The share of Si replaced by Ge at which Si (diamond) attains a prescribed Young's modulus

We search for the share of Si replaced by Ge that gives Si (diamond) a Young's modulus of 122.25 GPa within 2.00 GPa. The Young's modulus is calculated with PBEsol in GPAW. Only the settings 0, 25, 50, 87.5 and 100 % are available for calculation.

A first calculation at 100 % gives 115.33 GPa. A value that is too low at the end of the range leaves only one direction open. This was the case for the first run. The next run used 87.5 %. The calculation gave 121.93 GPa. This result matches the target of 122.25 GPa within the tolerance. The search ends here, after two runs.